Which of 9 crystals of space group Cmmm reaches a transverse speed of sound of 3.3 km/s, within 0.1 km/s? We answer this with LDA in SIESTA, calculating one candidate at a time.

The table below lists the mean atomic mass of each candidate, which is already known.

```
candidate  mean atomic mass (u)
ZrGeO4                       38
Mg3ZnO4                      25
V4CN3                        32
TaW                         182
Co2IrSn3                    111
Li6IBrCl4                    33
ReW2O9                       58
HfGeO4                       53
ScNbO4                       34
```

In earlier results, crystals of space group Cmmm whose mean atomic mass is higher mostly show a transverse speed of sound that is lower. The choice of candidates relies on this. Mg3ZnO4 comes first and gives a transverse speed of sound of 5.1 km/s. Too high, so we choose Co2IrSn3, whose mean atomic mass is higher at 111 u. Its result is 2.8 km/s. That is too low, so the next candidate has a lower mean atomic mass: ReW2O9, at 58 u. It gives 4.3 km/s. The results so far and the search rule suggest that the wanted crystal should have a mean atomic mass between 58 u and 111 u. No untried candidate falls in this range, so the search stops here. Across three runs, the closest value is 2.8 km/s, for Co2IrSn3.